Using UPET with PET-OMat-S, candidates from 13 barium vacancies are calculated one by one until the defect formation energy matches 1.977 eV within 0.300 eV. The table below lists the outward shift of the neighbours of every candidate, taken from earlier calculations.

```
candidate     crystal structure                                                      defect  mean outward shift of neighbours (Å)
BaZrO3         cubic perovskite                                Ba vacancy, cell of 39 atoms                                 0.108
Ba3CaRu2O9             P6_3/mmc                  Ba vacancy (site 1 of 2), cell of 29 atoms                                 0.042
Ba2TiO4                  I4/mmm                                Ba vacancy, cell of 34 atoms                                 0.104
Ba2BiSb2                   Immm                                Ba vacancy, cell of 24 atoms                                 0.008
BaMn2As2                 I4/mmm                                Ba vacancy, cell of 24 atoms                                -0.025
BaB6                      Pm-3m                                Ba vacancy, cell of 27 atoms                                -0.014
BaSrTi2O6                  P4mm                                Ba vacancy, cell of 39 atoms                                 0.043
BaAlBO3F2                 P-62c                                Ba vacancy, cell of 47 atoms                                 0.123
Ba2LaTaCu2O8             P4/mmm                                Ba vacancy, cell of 27 atoms                                 0.051
BaPd2BiSb                  Pmm2  Ba vacancy (next to 6 Bi, 9 Pd and 3 Sb), cell of 29 atoms                                -0.007
BaTaO3         cubic perovskite                                Ba vacancy, cell of 34 atoms                                 0.042
BaNi2P4                  I4/mmm                                Ba vacancy, cell of 27 atoms                                -0.003
Ba3Hf2SnO9                P-3m1                  Ba vacancy (site 2 of 2), cell of 29 atoms                                 0.036
```

For barium vacancies, the outward shift of the neighbours and the defect formation energy mostly rise together in earlier results, with a larger outward shift of the neighbours going with a higher defect formation energy. The choice below follows this.

The search begins with the Ba vacancy in Ba2BiSb2, whose defect formation energy is 2.918 eV. Since the result is too high, we pick a crystal with a smaller outward shift of the neighbours, namely the Ba vacancy in BaPd2BiSb (-0.007 Å), and get 3.186 eV. Against the rule of thumb, the Ba vacancy in BaPd2BiSb takes the result further from the target. Clearly outward shift of the neighbours is not the only factor, and the search continues. With the value above the target, the Ba vacancy in BaMn2As2 is chosen for its smaller outward shift of the neighbours of -0.025 Å. It yields 2.126 eV. The search among the candidates therefore ends with this crystal, whose result lies within the tolerance.